# A screen of crystals of space group Cm by volume per atom

This brief searches 10 crystals of space group Cm for one whose volume per atom is 11.03 Å³, to within 0.50 Å³. Each candidate is calculated in turn with PET-OMAD-S, using UPET.

Each candidate is listed here with its mean atomic mass, which needs no new calculation.

```
candidate	mean atomic mass (u)
Al3Ga2InAs6	65.4
AlB5Sb2N4	31.7
Pb4IBr7	126.3
MgZn3Hg2S6	67.8
Si3C	24.1
ScGaInN3	45.3
MgZnSi2O6	24.2
LiGaSeS	46.9
Al5In2As6P	60.4
CdGeP2	61.7
```

Earlier results for crystals of space group Cm show that those with a higher mean atomic mass mostly have a larger volume per atom. This guides the choice of candidates.

Calculating MgZn3Hg2S6 first gives a volume per atom of 21.62 Å³.

To bring the value down, the search moves to a lower mean atomic mass. With 24.2 u, MgZnSi2O6 is chosen, and it gives 10.20 Å³.

To bring the value up, the search moves to a higher mean atomic mass. With 31.7 u, AlB5Sb2N4 is chosen, and it gives 13.64 Å³.

No match was found. The expected mean atomic mass lies between 24.2 u and 31.7 u, based on the results collected and on the rule that steered the search. None of the candidates not yet tried falls inside this interval. The one that came closest was MgZnSi2O6, with 10.20 Å³.